# Finding the strain along [001] under uniaxial stress that gives NbW3S8 (Pmm2) a chosen volume per atom

For NbW3S8 (Pmm2), we look for the strain along [001] under uniaxial stress that gives a volume per atom of 17.004 Å³ (within 0.030 Å³). Calculations with GFN1-xTB in tblite will tell us. The answer must come from the settings we can actually run. Those are -2.4, -1.2, 0, +1.2 and +2.4 %, and only those.

The first run is at 0 %. It gives 16.883 Å³. We are too low at the moment. Recall that stretching a crystal usually gives it more volume. This points us to +2.4 %, which gives 17.151 Å³.

A linear estimate from the last two runs puts the target near +1.1 %. We take the closest setting we have, +1.2 %. The result is 17.017 Å³. This is within the tolerance, and the search ends. In total we made three runs.